Tuning the lattice parameter c of AuPdPt2 (Pmm2) through the share of Pt replaced by Ni

I wanted to find the share of Pt replaced by Ni at which AuPdPt2 (Pmm2) has a lattice parameter c of 4.830 Å (tolerance 0.006 Å), so I ran MACE with MACE-MPA-0 at several settings. Any run I do has to be at one of 0, 25, 50, 75 and 100 %, as no other settings are possible.

I started at 25 % and got 4.813 Å. This was too low. To see which way the value moves, I ran 75 % as well and got 4.766 Å. The last two runs, joined by a straight line, point to about 7 %. I went with 0 %, the closest I could do, which gave 4.841 Å. I could not find a setting within the tolerance. The target, 4.830 Å, lies between what I got for 0 % and for 25 %, which are next to each other in the list. 0 % is closer, with 4.841 Å, and linear interpolation suggests the target would be reached near 10 %.